## Finding the strain along [100] under uniaxial stress that sets the mean nearest-neighbour distance of SmZnSi (P4/nmm)

This search finds the strain along [100] under uniaxial stress for which the mean nearest-neighbour distance of SmZnSi (P4/nmm) equals 2.7340 Å within 0.0030 Å. Calculations: SevenNet-0, SevenNet. The search is limited to -4.5, -3, -1.5 and 0 %. Runs at other settings are not possible.

At 0 %, the first run gives 2.7702 Å. The value so far is too high. Since stretching a crystal usually moves its atoms apart, the next setting is -3 %. It gives 2.7335 Å. This lies within the tolerance of the target. The search took two runs. Exactly 2.7340 Å would need about -2.96 %, by interpolation between runs.